At which share of F replaced by Br does NaF (rock salt) have a band gap of 5.117 eV, within 0.100 eV? We answer this question with vdW-DF-cx calculations in SIESTA 5.4.2. The calculations are possible at 0, 25, 50, 75 and 100 % and at no other setting.

We start at 50 % and obtain 4.668 eV. We are below the target but cannot yet tell which way to go, so we run at 75 % as well. This gives 4.392 eV. A linear estimate from the last two points puts the target at about 9 %. The closest setting available is 0 %, and it yields 6.264 eV. With the target enclosed by the runs at 0 % and 50 %, we move to 25 % between them and find 5.148 eV. This lies within the tolerance of the target, so the search ends after four runs. If we interpolate between the runs, we find that exactly 5.117 eV lies at about 26.6 %.